The search for a given longitudinal speed of sound among crystals that contain bismuth

The aim is to identify which of 11 crystals that contain bismuth has a longitudinal speed of sound of 4.870 km/s, to within 0.050 km/s. The longitudinal speed of sound is calculated with PBEsol in the unnamed plane-wave code, one candidate at a time.

For each candidate, the mean nearest-neighbour distance has been determined in previous calculations, as summarised in the table below.

```
candidate,structure,mean nearest-neighbour distance (Å)
LaPtBi,half-Heusler,2.973
BaBiAsO6,P312,1.982
In5Bi2P3,I-4m2,2.644
NaBiO3,R-3c,2.145
Al2In2BiP3,Amm2,2.474
CaCuBi,Pnma,2.837
AlGa3Bi3P,Pmm2,2.615
Ca6BiSbN2,Fm-3m,2.611
HfRhBi,half-Heusler,2.746
CaCuBi,P6_3mc,2.820
NaMgBi,P4/nmm,3.055
```

The choice of candidates draws on earlier results for crystals that contain bismuth, which indicate that a larger mean nearest-neighbour distance mostly goes together with a lower longitudinal speed of sound.

As the first candidate, HfRhBi is calculated, yielding a longitudinal speed of sound of 4.099 km/s. To raise the result, a candidate with a smaller mean nearest-neighbour distance is selected, namely Al2In2BiP3 (2.474 Å). It yields 4.605 km/s. Since the result falls short of the target, the next candidate is chosen with a smaller mean nearest-neighbour distance. This is NaBiO3, with a mean nearest-neighbour distance of 2.145 Å, and its calculation yields 4.865 km/s. The deviation from the target lies within the tolerance. This crystal is accordingly the one sought, found after three runs.